Biaxial strain in the (11-20) plane as a route to a target effective electron mass in AlGa2As2P (P3m1)

Task: find the biaxial strain in the (11-20) plane that gives AlGa2As2P (P3m1) an effective electron mass of 0.075 mₑ, within 0.001 mₑ. The answer comes from SCAN calculations done in VASP. Runs can only be done at -1.5, -0.75, 0, +0.75 and +1.5 %.

Starting at -0.75 %, the calculation gives 0.087 mₑ. The value is too high. With only one run the direction is unknown, so the next run is at -1.5 %. It gives 0.353 mₑ. That step moved away from the target. So the next run goes the other way, to 0 %. It gives 0.082 mₑ. That step went the right way, though not far enough. A run at +1.5 %, further in the same direction, gives 0.073 mₑ. Since the target falls between the values at 0 % and +1.5 %, the next setting is +0.75 %. It gives 0.078 mₑ. Both +0.75 % and +1.5 % fall outside the tolerance, although the target of 0.075 mₑ lies between their results. They are neighbours, so no setting remains between them. The nearest result is that of +1.5 %, 0.073 mₑ. A straight line through the two results meets the target near +1.20 %.